At which pressure does the density of BP (zinc blende) reach 3.20 g/cm³, within 0.02 g/cm³? We answer this with r2SCAN calculations in the unnamed code. Calculations exist for -2, -1, 0, 0.9, 2.1, 9, 15 and 22.5 GPa and for no other settings.

The first run, at 0 GPa, gives 2.97 g/cm³. The value so far is too low. Since pressure raises the density, the next setting is 2.1 GPa. It gives 3.01 g/cm³.

From the last two runs, a straight line hits the target at roughly 12.08 GPa. At 15 GPa, the closest setting, the result is 3.21 g/cm³. The result meets the tolerance. We stop here.